To find the share of Ti replaced by Zr that gives TiSiGe (Fdd2) a distance to the site's neighbours of 2.797 Å (within 0.002 Å), we ran a series of r2SCAN calculations in the unnamed plane-wave code. For this question, the choice is limited to 0, 8.33, 12.5 and 25 %, since those are the only settings at which runs are possible.

Starting at 0 %, we obtain 2.727 Å.

We began at the edge of the range of settings, and the value fell short. The search can only continue on the remaining side, and the next candidate is 12.5 %, giving 2.800 Å.

The target lies between the results at 0 % and 12.5 %, so the next run is at 8.33 %, between the two. It gives 2.791 Å.

Between the neighbouring settings 8.33 % and 12.5 % the result passes through the target of 2.797 Å, but neither setting lands inside the tolerance. The best available is 12.5 %, giving 2.800 Å. A straight-line estimate places the crossing near 11.1 %.